Calculations with PBE+D3(BJ) in GPAW 26.7.0 determine at which strain along [11-20] under uniaxial stress the transverse strain of Ta2WMoSe8 (P3m1) reaches 0.24 %, to within 0.03 %. The accessible settings are limited to -1.5, -0.75, +0.75 and +1.5 %.

Run one, at +1.5 %: -0.29 %. So far the result is too low. Because a crystal that is stretched in one direction usually shrinks across it, the search moves to +0.75 %. The result there is -0.14 %. By a linear estimate the target lies at about -1.15 %. The run at -1.5 %, the nearest setting, gives 0.26 %. The result lies close enough to 0.24 %, within the tolerance, and the search is complete.

Each run mentioned above appears in the table below, earliest first.

| strain (%) | transverse strain (%) |
|---|---|
| 1.5 | -0.29 |
| 0.75 | -0.14 |
| -1.5 | 0.26 |